A hunt through crystals of space group Cm for a given density

Candidate by candidate, PBE+D3(BJ) calculations in VASP test 12 crystals of space group Cm for a density within 0.10 g/cm³ of 5.64 g/cm³. The search can draw on the mean atomic mass, known for all candidates and listed below.

| candidate | mean atomic mass (u) |
|---|---|
| Hf2Sn2Se3S5 | 83 |
| AlGa2In3Se4S2 | 74 |
| Ga2In2TeSe3 | 92 |
| GaIn5Te3Se3 | 105 |
| Ga2In2TeS3 | 74 |
| In2Sb2Te5Se | 119 |
| W2MoSe3S3 | 89 |
| Bi2Sb2Te4SeS | 128 |
| Pt3Se5S | 112 |
| V2SbAsS6 | 49 |
| TaNbTe2Se2 | 114 |
| InCuI3Br | 106 |

Among crystals of space group Cm, a higher mean atomic mass mostly goes with a higher density, according to earlier results. The search uses this to pick its next candidate. We begin with Ga2In2TeS3, which gives 4.60 g/cm³. Since the value lies below the target, we choose Ga2In2TeSe3 for its higher mean atomic mass, 92 u. Its result is 5.40 g/cm³. That is too low, so we pick a crystal with a higher mean atomic mass: InCuI3Br, with 106 u. It gives 5.59 g/cm³. This crystal fits the target, and the search finishes after three runs.